## Searching among sheets that contain cadmium for a given ionisation energy

Among 9 sheets that contain cadmium, we look for one with an ionisation energy of 6.126 eV, within 0.050 eV. The ionisation energy is calculated with PBE in GPAW for one candidate after another. The crystal structures used here had been relaxed beforehand with PBEsol.

We start from values of band gap that were already calculated for every candidate:

```
candidate   band gap (eV)
CdBiClO2             3.21
MgCdCl4              4.39
MnCdBr3Cl            1.73
MnCdBr2Cl2           1.86
MnCdBr4              1.64
CdBiSe2Cl            0.80
CdBiS2Cl             1.31
MnCdCl4              1.94
MgCdBr4              3.71
```

We let earlier results for sheets that contain cadmium guide the choice. In those, a larger band gap mostly came with a higher ionisation energy. The first candidate is CdBiSe2Cl, and its ionisation energy comes out as 5.657 eV. We fall short of the target, so the next candidate is MnCdBr4, with a larger band gap of 1.64 eV. Its result is 5.907 eV. This is too low, so we turn to a crystal with a larger band gap: MnCdCl4, whose band gap is 1.94 eV. It gives 6.203 eV. Joining the last two results by a straight line, we expect the target at a band gap near 1.86 eV. The closest remaining candidate is MnCdBr2Cl2 (1.86 eV), which gives 6.099 eV. The search is finished, since this crystal comes close enough to 6.126 eV. It took four runs.